This section searches 10 crystals that contain zinc for a minimum direct gap of 5.537 eV, with a tolerance of 0.200 eV. The calculations use G0W0@PBE in VASP and proceed candidate by candidate. The structures used here come from an earlier relaxation with LDA.

We know the mean atomic mass of all candidates beforehand. It is given in the table.

```json
[
  {"candidate": "MgZnSn2O6 (R3)", "mean atomic mass (u)": 42.3},
  {"candidate": "MgZn2CdO4 (P3m1)", "mean atomic mass (u)": 41.4},
  {"candidate": "Mg2ZnO3 (P-3m1)", "mean atomic mass (u)": 27.0},
  {"candidate": "ZnCdTeSe (Pmm2)", "mean atomic mass (u)": 96.1},
  {"candidate": "MgZnO2 (P-4m2)", "mean atomic mass (u)": 30.4},
  {"candidate": "MgZnO2 (R-3m)", "mean atomic mass (u)": 30.4},
  {"candidate": "ZnO (wurtzite)", "mean atomic mass (u)": 40.7},
  {"candidate": "ZnSe (wurtzite)", "mean atomic mass (u)": 72.2},
  {"candidate": "MgZnTe2 (R3m)", "mean atomic mass (u)": 86.2},
  {"candidate": "Zn2TeSe (P3m1)", "mean atomic mass (u)": 84.3}
]
```

Among crystals that contain zinc, a higher mean atomic mass has in earlier results mostly gone together with a smaller minimum direct gap. The search draws on this tendency.

We begin with MgZnO2 (R-3m), which gives 5.292 eV.

This is too low, so a crystal with a lower mean atomic mass comes next. It is Mg2ZnO3, with a mean atomic mass of 27.0 u, and it gives 5.639 eV.

The result falls within the tolerance around the target. This crystal is therefore the one looked for, found after two runs.